Choosing among crystals of space group Pmn2_1 that contain oxygen to match a set longitudinal speed of sound

The question here is which of 9 crystals of space group Pmn2_1 that contain oxygen has a longitudinal speed of sound of 3.4 km/s, to within 0.1 km/s. We calculate the longitudinal speed of sound for one candidate at a time with SevenNet-0 in SevenNet.

Earlier calculations provide the mean nearest-neighbour distance for every candidate, shown here.

```
candidate   mean nearest-neighbour distance (Å)
CdCu2SiO4                                1.8122
TaIrO4                                   1.9702
Cs3KP2O6F2                               1.9689
LiYTi2O6                                 1.9349
YTi2AgO6                                 1.9881
TaNbO4                                   2.0037
YTi2CuO6                                 1.9176
LaYSc2O6                                 2.1538
PbSO4                                    1.6615
```

For crystals of space group Pmn2_1 that contain oxygen, previous results suggest that the longitudinal speed of sound is usually higher when the mean nearest-neighbour distance is larger. This steers the search.

1. The first candidate is TaIrO4, and its longitudinal speed of sound comes out as 5.2 km/s.
2. Too high, then, so we look for a smaller mean nearest-neighbour distance and pick CdCu2SiO4 (1.8122 Å). The result is 4.8 km/s.
3. This is above the target, so we move to a crystal with a smaller mean nearest-neighbour distance, namely PbSO4 (1.6615 Å), which gives 3.4 km/s.

This crystal is the one sought, which ends the search after three runs.